This memo tracks a search through 11 crystals that contain aluminium for a bulk modulus of 173.00 GPa, within 5.00 GPa. Each candidate is run separately with PET-OMat-S+D3(BJ) in UPET. Earlier calculations give the following volume per atom for each candidate.

| candidate | structure | volume per atom (Å³) |
|---|---|---|
| AlGaRu | Fdd2 | 13.745 |
| Al2Ga9InN12 | P31m | 11.625 |
| NaLiAlCoO4 | Cm | 8.732 |
| Sc2Al2GaInN6 | Cm | 12.638 |
| AlIn4Sb2P3 | Cm | 27.625 |
| Al4GaInSb2As4 | Cm | 25.561 |
| AlInAsN3 | P2_1 | 13.012 |
| Al2Ga4Se3S3 | Cm | 22.984 |
| ScAlN2 | Pmmn | 9.792 |
| Al3In3SbAs3P2 | P31m | 25.460 |
| Al2InAsP2 | Imm2 | 22.616 |

Earlier work on crystals that contain aluminium gives a useful rule of thumb: larger volume per atom, mostly lower bulk modulus. That is what steers the next pick. Starting with Sc2Al2GaInN6, we get a bulk modulus of 157.60 GPa. Too low. Next is Al2Ga9InN12, whose volume per atom is smaller at 11.625 Å³, and it gives 174.96 GPa. So this is the one, and the search ends here.